**Adjustment of the Fermi velocity of Ni2SeO (P4/mmm) by variation of pressure**

This section determines the pressure required for Ni2SeO (P4/mmm) to reach a Fermi velocity of 4.63 ×10⁵ m/s within 0.01 ×10⁵ m/s. All runs were performed in Quantum ESPRESSO at the PBEsol level. The runs are restricted to the settings 0, 2.5, 5 and 7.5 GPa.

An initial calculation at 0 GPa resulted in 4.58 ×10⁵ m/s.

A value that was too low was obtained with the first run, which used an extreme setting. Settings on one side only are left to be tried. 2.5 GPa was run next and yielded 4.63 ×10⁵ m/s.

The target of 4.63 ×10⁵ m/s is thereby met within the tolerance, and the search was stopped.